Suppose we need a mean nearest-neighbour distance of 1.932 Å, within 0.030 Å, and have 15 crystals of four elements to choose from. Using PET-OMAD-S in UPET 0.3.1, we calculate the mean nearest-neighbour distance of one candidate after another. This table lists the known mean atomic mass of each candidate.

```json
[
  {"candidate": "TaNb3Bi2As2 (Cm)", "mean atomic mass (u)": 128.4},
  {"candidate": "ScAl3Ga2N6 (P3m1)", "mean atomic mass (u)": 29.1},
  {"candidate": "ZrTi2PbS6 (P4/mmm)", "mean atomic mass (u)": 58.7},
  {"candidate": "Ga2In4Sb3As3 (Cm)", "mean atomic mass (u)": 99.1},
  {"candidate": "Cs2ScTlCl6 (P4/mmm)", "mean atomic mass (u)": 72.8},
  {"candidate": "YSc2AlN4 (P1)", "mean atomic mass (u)": 32.7},
  {"candidate": "Si3GeSnC3 (R3m)", "mean atomic mass (u)": 39.0},
  {"candidate": "Y2ScGaN4 (R3m)", "mean atomic mass (u)": 43.6},
  {"candidate": "Hg5Te2Se2S (R3m)", "mean atomic mass (u)": 144.8},
  {"candidate": "ZnGaInTe4 (I-4)", "mean atomic mass (u)": 108.6},
  {"candidate": "K2Ge2Br3Cl3 (P-4m2)", "mean atomic mass (u)": 57.0},
  {"candidate": "Al2InSbP2 (Cm)", "mean atomic mass (u)": 58.7},
  {"candidate": "Ba2ZnTeO6 (Fm-3m)", "mean atomic mass (u)": 56.4},
  {"candidate": "ZrSi6Ge2C5 (R3m)", "mean atomic mass (u)": 33.2},
  {"candidate": "TiZnCdSe4 (I-4)", "mean atomic mass (u)": 77.4}
]
```

Among crystals of four elements, a higher mean atomic mass mostly goes with a larger mean nearest-neighbour distance, according to earlier results. This helps us choose.

The calculation for ZnGaInTe4, the first candidate, gives 2.667 Å.

Too high. We pick a crystal with a lower mean atomic mass, ScAl3Ga2N6 (29.1 u), and get 1.922 Å.

So this is the crystal we wanted, found after two runs.